This entry looks for the share of Zn replaced by Al at which ZnO (wurtzite) has a lattice parameter a of 3.274 Å, within 0.002 Å. The runs use PBE in VASP 6.6.1. Only 0, 5.56, 12.5 and 25 % can be used as settings.

First run: 3.193 Å at 25 %. The first run sat at the edge of the available settings. It came out too low. Settings on only one side are left to try. The run with 12.5 % gives 3.275 Å. This lies close enough to the target of 3.274 Å. The search stops after two runs. By interpolation, exactly 3.274 Å corresponds to about 12.65 %.